Determination of the biaxial strain in the (010) plane yielding a specified minimum direct gap for ScAl2GaN4 (Cm)

The question is at which biaxial strain in the (010) plane the minimum direct gap of ScAl2GaN4 (Cm) comes to 3.009 eV, within 0.010 eV. It was answered by calculations with PBE using VASP 6.6.1. Results can be obtained at 0, +0.8, +1.6 and +2.4 %, and at no other settings.

The calculation at 0 %, the first of the series, gave 3.154 eV.

Since the first run, at the outermost setting, gave too high a value, only one direction was left open. Accordingly, +1.6 % was examined next, and 3.014 eV was obtained. As this falls within the tolerance, no further settings were examined.